Goal: a mean nearest-neighbour distance of 2.4530 Å for Ge (diamond), within 0.0010 Å, by choosing the biaxial strain in the (001) plane. Method: PBEsol, run in GPAW 26.7.0. Only the settings -1, -0.5, 0, +0.5 and +1 % are open to us.

At 0 %, the first run yields 2.4629 Å. At this point the value is too high. A known fact helps here: stretching a crystal usually moves its atoms apart. It points the search toward −1 %. The value for −1 % is 2.4529 Å. That result is close enough to the target of 2.4530 Å. The search stops here. Interpolation gives about −0.990 % as the setting for exactly 2.4530 Å.